For Mg3CdTe3Se (Pmm2), we look for the share of Te replaced by S that gives a volume per atom of 25.3 Å³ within 0.5 Å³. The volume per atom is calculated with PET-MAD-S 1.6, using UPET. Runs can be done at 0, 33.3, 66.7 and 100 %, and at no other setting.

The first run, at 100 %, gives 24.1 Å³. The result of the first run, made at the edge of the range of settings, was below the target. This leaves settings on one side only. Of these, 66.7 % is run next, with the result 26.6 Å³. The target of 25.3 Å³ lies between the results of 66.7 % and 100 %. These two settings are neighbours, so there is nothing left to try between them, and neither result is within the tolerance. The closer result belongs to 100 %, at 24.1 Å³. By linear interpolation, the target would be reached at about 84 %.